Target maximum zone-centre phonon frequency without LO shift: 249 cm⁻¹, within 6 cm⁻¹. Candidates: 11 crystals with the hcp structure. Calculated one by one, LDA, GPAW 26.7.0.

Known from earlier runs: the mean nearest-neighbour distance of each candidate. See the table.

```
candidate,mean nearest-neighbour distance (Å)
In,3.2591
Mg,3.1005
Zr,3.1184
V,2.5426
Rh,2.6497
Cd,2.8767
Nb,2.8032
Y,3.4346
Hf,3.0600
Sc,3.1136
Ag,2.8303
```

Among crystals with the hcp structure, earlier results link a larger mean nearest-neighbour distance to a lower maximum zone-centre phonon frequency without LO shift in most cases. The choice follows this.

First calculation, Zr: 169 cm⁻¹.

Under target, so smaller mean nearest-neighbour distance next. Candidate Ag, mean nearest-neighbour distance 2.8303 Å. Result: 188 cm⁻¹.

This is below the target, so a crystal with a smaller mean nearest-neighbour distance is next: V, with 2.5426 Å. It gives 341 cm⁻¹.

From the last two results, a straight line points to a mean nearest-neighbour distance of about 2.7156 Å. Ran Rh (2.6497 Å): 258 cm⁻¹.

Too high. Next comes Nb, whose mean nearest-neighbour distance is larger at 2.8032 Å. Its result is 247 cm⁻¹.

So this crystal meets the target of 249 cm⁻¹. Search finished after five runs.